Which of 11 crystals of space group Pm that contain fluorine has a maximum atomic spin moment of 1.78 μB, within 0.10 μB? Each candidate is calculated in turn. The calculations use PBE+U in VASP 6.6.1.

For each candidate, the volume per atom is known from previous calculations. The table collects these values.

```
candidate,volume per atom (Å³)
Gd3SOF5,15.00
CsLi3Fe4F12,12.76
Li2V3O4F4,11.49
RbFe4Ag3F12,14.09
Na3LiNi4F12,11.43
KNa3Co4F12,12.73
KNa3Mn4F12,13.85
NaFe4Ag3F12,13.44
KLi3Fe4F12,12.35
KNa3Ni4F12,12.27
Al3Co5O9F,11.90
```

Among crystals of space group Pm that contain fluorine, a larger volume per atom mostly goes with a larger maximum atomic spin moment. Earlier results show this. The choice of candidate follows from it. The first candidate is KNa3Mn4F12. Its maximum atomic spin moment comes out at 4.66 μB. This lies above the target. The search moves to a smaller volume per atom. The candidate is Na3LiNi4F12 (11.43 Å³), and it gives 1.83 μB. It matches the target of 1.78 μB. The search stops after two runs.